## Adjusting thickness of a film with (11-20) faces to set the mean nearest-neighbour distance of LiBC (P6_3/mmc)

Target: mean nearest-neighbour distance of LiBC (P6_3/mmc) equal to 1.73 Å, tolerance 0.01 Å. Variable: thickness of a film with (11-20) faces. Method: PBE. Program: VASP 6.6.1. Runs are available only at the following settings: 4.1, 5.5, 6.9 and 8.2 Å.

Run 1, at 4.1 Å: 1.69 Å.

The first run used a setting at one end of the available range and gave a value below the target. Only settings on one side remain. The next run uses 6.9 Å and gives 1.73 Å.

The search is terminated: the tolerance is satisfied after two runs.